The goal is to find the biaxial strain in the (0001) plane at which the density for WMoTe2Se2 (P-6m2) comes to 9.084 g/cm³, within 0.020 g/cm³. I ran PBE+D3(BJ) calculations in VASP at several settings. Keep in mind that runs are only possible at -2.25, -1.5, -0.75 and 0 %, so the answer has to be one of those settings.

The first run, at 0 %, gives 8.766 g/cm³. The value so far is too low. Since stretching a crystal usually lowers its density, the next setting to try is -0.75 %, which gave 8.871 g/cm³. A straight line through the last two runs hits the target at about -2.27 %. The nearest setting available is -2.25 %, which gives 9.086 g/cm³. Good enough, as it's inside the tolerance, and the search ends there.